In this example we have 12 crystals of four elements and want to find one whose band gap is 2.18 eV, within 0.10 eV. The band gap is calculated for one candidate at a time, using HSE06 in VASP. It is important to know that the atomic positions and cell shapes came from an earlier relaxation with PBEsol.

We already know the mean atomic mass for all candidates, and it is listed below.

\begin{tabular}{lr}
\hline
candidate & mean atomic mass (u) \\
\hline
LaSc3B4O12 (R32) & 25.45 \\
KTi2AlO6 (Amm2) & 25.78 \\
Mg4Te2SeS (P-42m) & 57.93 \\
BaSrTi2O6 (Imm2) & 41.67 \\
Al4SbAs2P (P3m1) & 51.31 \\
LuNbSi2O8 (I-4m2) & 37.67 \\
Li2AlInSe4 (I-4) & 58.95 \\
InAgTeSe (P1) & 107.32 \\
LuCuIN (P3m1) & 94.86 \\
MgZnCdO3 (P-3m1) & 41.68 \\
Ga5InAs5P (P3m1) & 72.42 \\
Ga2In4Sb3P3 (C2) & 88.08 \\
\hline
\end{tabular}

For crystals of four elements, earlier results suggest that a higher mean atomic mass usually goes together with a smaller band gap. This gives us a useful hint about which candidate to try next.

The first candidate is InAgTeSe, and the calculation gives a band gap of 0.00 eV. This is too low, so we next try a crystal with a lower mean atomic mass: Ga5InAs5P, whose mean atomic mass is 72.42 u. It gives 0.93 eV. Estimate by straight line: mean atomic mass ≈ 25.51 u. Next LaSc3B4O12 (25.45 u): 6.53 eV. A linear estimate from the last two results gives a mean atomic mass of about 61.94 u. The closest remaining candidate is Li2AlInSe4, at 58.95 u. The result is 3.23 eV. At this point the search has come to an end without a match. Judging from the results so far and the rule that guided the search, the crystal we are looking for should have a mean atomic mass between 58.95 u and 72.42 u. However, none of the candidates we have not yet tried falls in that range, so there is nothing left to test. The closest result we obtained was that of Li2AlInSe4, at 3.23 eV, after four runs in total.